# Identification of a crystal with a specified volume per atom among crystals of space group P2_13

LDA calculations in GPAW are used to identify, among 8 crystals of space group P2_13, a crystal whose volume per atom equals 13.8 Å³ within 0.3 Å³. One candidate is calculated at a time. The mean atomic mass of each candidate, known beforehand, is listed below.

| candidate | mean atomic mass (u) |
|---|---|
| NiBiSe | 115.55 |
| ReSi | 107.15 |
| IrSbS | 115.35 |
| PdBiSe | 131.46 |
| RuGe | 86.85 |
| PtBiSe | 161.01 |
| CoAsS | 55.30 |
| HfSO | 75.52 |

For crystals of space group P2_13, it is known from earlier results that the volume per atom is mostly larger where the mean atomic mass is higher. This relation is applied when candidates are chosen.

Calculation of the first candidate, HfSO, gives 14.6 Å³. The value exceeds the target, so a candidate with a lower mean atomic mass is chosen. For CoAsS (55.30 u), 13.6 Å³ is obtained. This result is within the tolerance, so this crystal was identified as the one sought.